From 13 films that contain antimony, a crystal with an electron affinity of 1.85 eV, within 0.07 eV, is to be found. Candidates are calculated singly with PBEsol in Quantum ESPRESSO. From previous calculations, the mean nearest-neighbour distance is available for each candidate. These values are given below.

```
candidate          crystal structure                    film  mean nearest-neighbour distance (Å)
In2SbN(11-20)                    R3m                   3.9 Å                                2.254
Rb3Sb(0001)                 P6_3/mmc                  11.1 Å                                3.679
Ga2In3SbAs4(100)                Imm2                   4.2 Å                                2.511
GaInSbN(11-20)                   R3m                   7.8 Å                                2.139
Na2BiSbS4(11-20)                   –  8 Å, Sb at the surface                                2.585
In5Sb2As3(11-20)                 R3m                   8.9 Å                                2.663
SrSb2O6(10-11)                 P-31m                  10.5 Å                                2.034
InSb(110)                zinc blende                  11.5 Å                                2.810
ZnSb2O6(100)                P4_2/mnm                   9.4 Å                                1.972
In3SbP2(11-20)                  P3m1                   8.6 Å                                2.574
Ga5Sb2As2P(11-20)                R3m                   6.2 Å                                2.458
NaSbO3(11-20)                    R-3                  10.7 Å                                2.043
KSbO3(11-20)                     R-3                   5.4 Å                                2.058
```

For films that contain antimony, earlier calculations indicate that the electron affinity is mostly smaller where the mean nearest-neighbour distance is larger. Candidates are selected with this in mind.

For Na2BiSbS4(11-20), the first candidate, the electron affinity comes out as 3.14 eV. This is too high, so a crystal with a larger mean nearest-neighbour distance is taken next: InSb(110), with 2.810 Å. It gives 3.98 eV. The result for InSb(110) moved away from the target, against the rule of thumb, so the mean nearest-neighbour distance is not all that counts. The search is continued. Since the value is too high, Rb3Sb(0001) is calculated next for its larger mean nearest-neighbour distance of 3.679 Å. The result is 1.84 eV. The crystal sought is thus identified after three runs.